### Selecting among crystals of three elements by band gap

Among 12 crystals of three elements, one with a band gap of 1.02 eV is wanted, to within 0.10 eV. The band gap is obtained for each candidate in turn with HSE06, using VASP. The structures used had previously been relaxed with r2SCAN+rVV10. The mean atomic mass of each candidate is already known and is listed below.

| candidate | structure | mean atomic mass (u) |
|---|---|---|
| Sn2CS2 | I4/mmm | 62.71 |
| HgGeSe | P3m1 | 117.40 |
| Sn4TeS7 | R3m | 68.91 |
| B3SbN2 | R32 | 30.37 |
| B3PN2 | R32 | 15.24 |
| GeBi2Se4 | R3m | 115.21 |
| NiSb2F12 | P-1 | 35.35 |
| ZrSiC2 | R3m | 35.83 |
| B3AsN2 | R32 | 22.56 |
| GeSn3O6 | R3 | 52.48 |
| ZrTeSe | P-3m1 | 99.27 |
| GeSnO2 | P4mm | 55.83 |

In earlier results for crystals of three elements, a smaller band gap was mostly found where the mean atomic mass was higher. This relation, limited to crystals of three elements, is used to select candidates.

For Sn4TeS7, the first candidate, the band gap comes out at 0.66 eV. The result is below the target, which points to a crystal with a lower mean atomic mass. GeSnO2, whose mean atomic mass is 55.83 u, gives 1.03 eV. Being within the tolerance, this crystal satisfies the search, and no further candidates are examined.